Among 9 crystals that contain indium, which one reaches an estimated Vickers hardness of 4.58 GPa within 0.30 GPa? The estimated Vickers hardness is calculated for a single candidate at a time, using PET-OMAD-S in UPET 0.3.1.

For each candidate, the formation energy is available from previous calculations and is listed below.

| candidate | structure | formation energy (eV/atom) |
|---|---|---|
| AlGa3InSb5 | R3m | -0.101 |
| GaInN2 | P-4m2 | -0.263 |
| AlIn4AsP4 | R3m | -0.251 |
| GaIn3As2P2 | P-4m2 | -0.220 |
| AlIn2Sb2P | P3m1 | -0.099 |
| AlGa3InN5 | R3m | -0.606 |
| In4Sb3As | P-43m | -0.095 |
| Al3InSb4 | R3m | -0.097 |
| AlGaIn3Sb5 | Cm | -0.086 |

To choose the next candidate, we rely on a trend seen in earlier results for crystals that contain indium: a higher formation energy mostly comes with a lower estimated Vickers hardness.

Our first choice is AlGa3InN5. Its estimated Vickers hardness is 13.11 GPa. Too high, so we move to a higher formation energy and try GaIn3As2P2 (-0.220 eV/atom). Its result is 4.43 GPa. This crystal meets the target of 4.58 GPa within the tolerance, which ends the search after two runs.